Among 9 crystals that contain aluminium, we look for one that reaches a formation energy of -0.29 eV/atom, within 0.05 eV/atom, calculating each candidate with PBEsol in VASP.

Earlier calculations provide the following values of the mean nearest-neighbour distance for the candidates.

\begin{tabular}{lrr}
\hline
candidate & structure & mean nearest-neighbour distance (Å) \\
\hline
AlB4As5 & R3m & 2.101 \\
Al2Ga3As5 & R3m & 2.454 \\
AlGa3In2As5P & Cm & 2.457 \\
Al7Cu2Ru5 & P4/mmm & 2.553 \\
Zr2HfTi3Al2Ni & Amm2 & 2.665 \\
Mg2AlAgS4 & Ama2 & 2.325 \\
TaAl3O7 & C222\_1 & 1.877 \\
YScAlN3 & C2/m & 2.105 \\
ScAl3N4 & P-43m & 1.934 \\
\hline
\end{tabular}

Among crystals that contain aluminium, a larger mean nearest-neighbour distance mostly goes with a higher formation energy, as earlier results show. The search uses this to choose its candidates.

The first candidate, TaAl3O7, gives -2.68 eV/atom. The value falls short, so the search moves to a larger mean nearest-neighbour distance. Zr2HfTi3Al2Ni, at 2.665 Å, returns -0.28 eV/atom. That matches the target of -0.29 eV/atom, and the search stops after two runs.